For 11 crystals that contain iodine, an effective hole mass of 0.8 mₑ is sought, within 0.1 mₑ. One candidate at a time is calculated, using PBE in VASP.

The band gap of each candidate is known from earlier calculations. The values are listed below.

| candidate | band gap (eV) |
|---|---|
| NaCuHgI4 (P222) | 0.851 |
| RbI (rock salt) | 3.770 |
| RbGeI3 (P2_1/m) | 2.335 |
| Na2SnPbI6 (P4/m) | 1.109 |
| Cs4SnPb3I12 (I4/m) | 1.301 |
| Cu2HgI4 (I-42m) | 0.571 |
| KAs4IO6 (P6/mmm) | 2.340 |
| PbBIF4 (F-43m) | 2.544 |
| NaAlAsI (Fmmm) | 1.122 |
| AgIO3 (P6_3) | 2.255 |
| Cs2SnI3BrCl2 (Cm) | 0.744 |

Among crystals that contain iodine, a larger band gap has mostly been found together with a larger effective hole mass. The choice of candidates is guided by this. First, AgIO3 is calculated. The result is 2.8 mₑ. Too high a value is found. Next comes Cu2HgI4, whose band gap is smaller, at 0.571 eV. The result is 0.4 mₑ. A straight line through the last two results puts the target at a band gap of about 0.852 eV. Of the crystals left, NaCuHgI4 comes nearest, with 0.851 eV. It gives 1.0 mₑ. The last two results are joined by a straight line. It meets the target near a band gap of 0.758 eV. So Cs2SnI3BrCl2 is taken, at 0.744 eV, and gives 0.8 mₑ. This is the crystal that was looked for, and the search ends.